**Determination of the pressure that yields a target lattice parameter a in Mg2ZnO3 (Pmmm)**

At which pressure does the lattice parameter a of Mg2ZnO3 (Pmmm) come to 2.9979 Å, within 0.0020 Å? This is determined from vdW-DF-C09 calculations carried out in SIESTA. Runs can be performed at 0, 1.5, 3, 4.5 and 6 GPa and at no other settings.

A first calculation at 6 GPa gives 2.9739 Å. The current value is too low. It is known that pressure usually shortens the lattice parameters. The search therefore moves to 4.5 GPa, which yields 2.9807 Å. The last step was in the correct direction but too small. A further step to 3 GPa yields 2.9885 Å. Linear estimation from the last two results places the target near 1.2 GPa. The closest setting available is 1.5 GPa, where the value is 2.9975 Å. This value meets the target of 2.9979 Å within the tolerance, and no further run is needed.